**Searching crystals of four elements for a target maximum zone-centre phonon frequency without LO shift**

This section searches 11 crystals of four elements for a maximum zone-centre phonon frequency without LO shift of 128.98 cm⁻¹, with a tolerance of 30.00 cm⁻¹. Each candidate is calculated in turn with PET-OMat-S using UPET. The bulk modulus of the candidates, as obtained in earlier calculations, is summarised in the following table.

| candidate | bulk modulus (GPa) |
|---|---|
| IrRu7Si6Ge2 (Pm) | 207.6 |
| Al3Ga3As4P2 (Cm) | 67.8 |
| Fe2CoNi3Pt2 (Pmm2) | 130.2 |
| SrCaRu2O6 (Fm-3m) | 154.2 |
| Al2In3As4P (Cm) | 56.9 |
| CoNiMoSi3 (R3m) | 169.9 |
| Cs2Ge2I3Br3 (Pmmm) | 20.4 |
| Li2TaNbO6 (R-3) | 139.3 |
| Li2ZrWO6 (R3) | 123.0 |
| Cd4Sb6ICl (C2) | 20.8 |
| Hg8Te3SeS4 (P3m1) | 40.2 |

Among crystals of four elements, a higher bulk modulus mostly goes with a higher maximum zone-centre phonon frequency without LO shift, according to earlier results. The search makes use of this.

First, Al2In3As4P is calculated, giving a maximum zone-centre phonon frequency without LO shift of 394.82 cm⁻¹.

To bring the value down, the next candidate is Cd4Sb6ICl, with a lower bulk modulus of 20.8 GPa. Its result is 175.67 cm⁻¹.

This result is too high, so the next candidate has a lower bulk modulus: Cs2Ge2I3Br3, with 20.4 GPa. It gives 126.24 cm⁻¹.

This crystal fulfils the condition, which concludes the search.